At which strain along [1-100] under uniaxial stress does the uniaxial stress of NbS (NiAs type) reach 4.774 GPa, within 0.500 GPa? This is determined by calculations with PET-MAD-S 1.6 in UPET. The available settings are limited to -3, -1.5, +1.5 and +3 %.

At -1.5 %, -2.231 GPa is obtained. Result so far: too low. It is known that more stretching needs more tensile stress. Accordingly, +1.5 % was run next and gave 2.371 GPa.

The linear estimate is about +3.1 %. Nearest setting: +3 %. Result: 4.742 GPa. This is within the tolerance, and the search ends.